We determine at what shear strain between [110] and [001] the mean nearest-neighbour distance of CeO2 (fluorite) comes to 2.3671 Å within a tolerance of 0.0020 Å. The calculations are carried out with PBE in VASP 6.6.1. Runs are available at 0, +1.5, +3 and +4.5 % and at no other setting.

Starting at +4.5 %, we obtain 2.3203 Å. With the first run placed at the outermost setting and its result below the target, every remaining candidate lies on one side. The next step is +3 %, and it gives 2.3351 Å.

From a straight line through the last two points, the target should lie at about -0.2 %. The closest setting that can be used is 0 %, which yields 2.3658 Å. The result therefore agrees with the target of 2.3671 Å within the tolerance, and no further runs are needed.